There are 12 crystals that contain lanthanum. We need one with a density of 9.887 g/cm³ within 0.200 g/cm³. Each candidate is run separately with PET-MAD-S 1.6 in UPET. Known mean atomic mass for all candidates:

| candidate | mean atomic mass (u) |
|---|---|
| La5PN4 (C2/m) | 78.16 |
| LaTe (NiAs type) | 133.25 |
| LaAlHg2 (Heusler) | 141.77 |
| LaZn2 (Imma) | 89.89 |
| LaSO (Cmce) | 62.32 |
| LaAu2Si2 (I4/mmm) | 117.80 |
| LaAlSi2 (P-3m1) | 55.52 |
| LaSb (rock salt) | 130.34 |
| LaNbSe4 (I4_1/a) | 91.28 |
| SrLa2P2Cl2 (Cc) | 71.18 |
| LaAlAu3Si (P2/m) | 130.81 |
| LaScO3 (R-3c) | 46.37 |

The choice follows a trend seen in earlier results. For crystals that contain lanthanum, those with a higher mean atomic mass mostly have a higher density.

Run 1 is LaNbSe4. The density comes out at 5.312 g/cm³. Too low, so we look for a higher mean atomic mass. LaAlHg2 has 141.77 u. It gives 9.794 g/cm³. This is the crystal in question, and the search is done.